## The pressure at which SiGe (P3m1) has the wanted change in volume per atom

Goal: find the pressure at which SiGe (P3m1) has a change in volume per atom of -1.8 % (±0.2 %). All runs used PET-OMAD-S in UPET. Runs are only available at 1.5, 3, 4.5 and 6 GPa.

At 4.5 GPa the result is -5.1 %. Too low, but one run can't show which way to move. A second run at 3 GPa: -3.5 %. A linear estimate from the last two runs points to about 1.4 GPa, so I ran the nearest setting, 1.5 GPa: -1.9 %. This is within the tolerance, and the search is done.